Target: a band gap of 2.6 eV, within 0.1 eV, among 8 sheets that contain chlorine. Each candidate is calculated with r2SCAN+D3(BJ)-ATM in the unnamed code, one after the other. Earlier calculations give the mean nearest-neighbour distance of each candidate, listed below.

| candidate | form | mean nearest-neighbour distance (Å) |
|---|---|---|
| Zr4BrN4Cl3 | single layer | 2.311 |
| MgCdCl4 | 5 layers | 2.536 |
| LuYCl6 | 4 layers | 2.594 |
| Ti4BrN4Cl3 | single layer | 2.157 |
| GaTeCl | 2 layers | 2.330 |
| Zr8IBrN8Cl6 | single layer | 2.319 |
| Zr4IN4Cl3 | single layer | 2.328 |
| NaNbCl6 | single layer | 2.412 |

Among sheets that contain chlorine, a larger mean nearest-neighbour distance mostly goes with a larger band gap, according to earlier results. This guides the choice of candidates.

The first candidate is Zr4BrN4Cl3, with a band gap of 2.3 eV. With the value too low, GaTeCl follows, with a larger mean nearest-neighbour distance of 2.330 Å. It yields 2.6 eV. With this value inside the tolerance, the crystal is the one sought, and the workflow finishes after two runs.